To find the strain along [001] under uniaxial stress that gives InSb (zinc blende) a volume per atom of 36.56 Å³ within 0.01 Å³, I ran PBE calculations in VASP 6.6.1. Runs are possible only at -0.5, 0, +0.5 and +1 %.

Starting at -0.5 % gives 36.48 Å³. The value so far is too low. Since stretching a crystal usually gives it more volume, the next run was 0 %, which gave 36.53 Å³.

A linear estimate through the last two runs gives about +0.30 %. +0.5 % is the nearest setting there, with 36.58 Å³. The search ends without a setting inside the tolerance. 0 % and +0.5 % are neighbours, and 36.56 Å³ falls between their results, yet both miss it. +0.5 % comes closest with 36.58 Å³. Interpolating linearly between the two gives about +0.30 % for 36.56 Å³.

The table lists every run from the steps above, in order.

```
strain (%)  volume per atom (Å³)
-0.5                       36.48
0                          36.53
0.5                        36.58
```